Finding a crystal with a given density among crystals that contain silicon

We are looking for a crystal among 11 crystals that contain silicon whose density is 4.479 g/cm³ to within 0.200 g/cm³. The density is calculated for one candidate after another, using PBE in CP2K 2026.2.

To guide the search, we can use the mean atomic mass of each candidate, which is already known and given in the table.

| candidate | structure | mean atomic mass (u) |
|---|---|---|
| SiPbO4 | I-4 | 50 |
| Si3Ge4Pb | Amm2 | 73 |
| CaGaSi3 | Fmm2 | 39 |
| PdSi | I-4m2 | 67 |
| Hf2Si3Ge5 | R3m | 80 |
| NiPtSiGe | P4mm | 89 |
| ZnCdSi | P-6m2 | 69 |
| NbW2SiGe5 | Cm | 95 |
| TiPtSi4 | R-3m | 59 |
| CoRuSiGe | P4mm | 65 |
| ZnSiN2 | P-6m2 | 30 |

A useful guide here comes from earlier results for crystals that contain silicon. In these, a higher mean atomic mass is mostly found together with a higher density, and we chose candidates accordingly.

We begin the search with PdSi and obtain a density of 7.008 g/cm³. That is too high. The next candidate should have a lower mean atomic mass, so we choose SiPbO4, with 50 u, and obtain 4.340 g/cm³. So this is the crystal that was sought, and the search ends at this point.